Determination of the strain along [100] under uniaxial stress at which AgNO2 (Imm2) attains a target band gap

Target: a band gap of 1.396 eV (tolerance 0.006 eV) for AgNO2 (Imm2), adjusted through the strain along [100] under uniaxial stress. Method: r2SCAN+D3(BJ), the unnamed code. Within this data set, the setting takes the values -1.2, 0, +1.2 and +2.4 % only.

At +1.2 %, the first calculation yields 1.481 eV. The result lies above the target. A second run at 0 %, needed to establish the direction, gives 1.443 eV. A linear estimate based on the last two runs gives about −1.5 %. Of the available settings, −1.2 % is closest. It yields 1.400 eV. The result agrees with the target of 1.396 eV within the tolerance, so no further runs were made.